**Locating a prescribed volume per atom within a set of crystals of space group Pm**

The search covers 13 crystals of space group Pm. The target is a volume per atom of 20.083 Å³ with a tolerance of 0.300 Å³, and each candidate is calculated singly with rev-vdW-DF2 in Quantum ESPRESSO.

The candidates and their known mean atomic masses are listed below.

| candidate | mean atomic mass (u) |
|---|---|
| Ge4AsS2Cl | 58 |
| YVS6 | 42 |
| Ge8Te4Se3S | 85 |
| Ge3SnSe2S2 | 70 |
| W2Mo2Te7Se | 128 |
| TaNbS4 | 67 |
| Ge2Sn2Te3Se | 106 |
| SnPbSeS | 109 |
| WMoCl4O4 | 49 |
| Pb8Se5S3 | 134 |
| Ge3SnTeSeS2 | 76 |
| Ge3SnTe2S2 | 82 |
| ReWMo2P4I4 | 99 |

Earlier results for crystals of space group Pm show that a higher mean atomic mass mostly goes with a larger volume per atom. This trend guides the choice of candidates.

The first candidate is Ge8Te4Se3S. Its volume per atom comes out as 25.777 Å³. The target lies below this value. The next crystal should have a lower mean atomic mass, and YVS6, at 42 u, is chosen. Its result is 19.897 Å³. It meets the target of 20.083 Å³ within the tolerance. The search ends after two runs.